The aim is to find the pressure that brings the product of resistivity and mean free path of Y2C (R-3m) to 16.16 ×10⁻¹⁶ Ω m², with a tolerance of 0.01 ×10⁻¹⁶ Ω m². Runs were done with PBEsol in the unnamed plane-wave code. Calculations can be carried out at 0, 1.5, 3, 4.5 and 6 GPa only.

A first calculation was made at 0 GPa, giving 17.52 ×10⁻¹⁶ Ω m². The first run was made at an extreme of the available settings, and its result was too high. Only settings on one side therefore remain, so 3 GPa was tried next. This gave 16.19 ×10⁻¹⁶ Ω m².

Moving in the same direction, a run at 6 GPa was made, since the last step did not go far enough. It yields 15.98 ×10⁻¹⁶ Ω m². The target is bracketed by 3 GPa and 6 GPa. At 4.5 GPa, which lies between them, 16.16 ×10⁻¹⁶ Ω m² is obtained. That lies within the tolerance, and no further runs were needed.